A screen of crystals that contain vanadium for a chosen density

Here the aim was a density of 10.1 g/cm³, within 0.3 g/cm³, among 10 crystals that contain vanadium. Each candidate was calculated in turn at the PET-OMat-S level in UPET 0.3.1.

The mean atomic mass of each candidate is already known and listed below.

| candidate | mean atomic mass (u) |
|---|---|
| Ca3V2O8 (C2/m) | 26.9 |
| VMnN (I4_1md) | 40.0 |
| ZrV3O8 (C2/m) | 31.0 |
| TiVB2 (Amm2) | 30.1 |
| Ti2V2PdSi3 (Pmmm) | 48.5 |
| V2CN (P-6m2) | 32.0 |
| HfVN2 (P4/mmm) | 64.4 |
| Na6VWO8 (P2) | 31.3 |
| VPdPt (Pmmm) | 117.5 |
| Mg14VGa (Amm2) | 28.8 |

The choice of the next candidate was based on earlier results for crystals that contain vanadium, in which a higher mean atomic mass mostly accompanies a higher density.

Starting with Mg14VGa, we obtain a density of 2.2 g/cm³.

Being too low, the value calls for a higher mean atomic mass. For VPdPt, with 117.5 u, the result is 13.4 g/cm³.

With the value above the target, we turned to HfVN2, whose mean atomic mass is lower at 64.4 u, giving 10.2 g/cm³.

Since its value matches the target of 10.1 g/cm³ within the tolerance, this crystal is the one that was looked for.